To settle which biaxial strain in the (0001) plane yields a strain normal to the plane of −0.537 % for Li3LaBi2 (P-3m1), within 0.100 %, a series of PBEsol calculations was run in VASP 6.6.1. Because runs can only be performed at -2, -1, +1 and +2 %, the question comes down to choosing among these settings.

The first run, at −1 %, gives 0.544 %. It is known that a crystal that is stretched in a plane usually gets thinner across it. Since the value found so far is too high, the search shifts accordingly to +2 %, where the result is −1.072 %. Fitting a straight line to the last two points puts the target near +1.0 %. At +1 %, the nearest setting available, the result is −0.537 %. The run at +1 % gives −0.537 %, close enough to −0.537 %. The search is complete.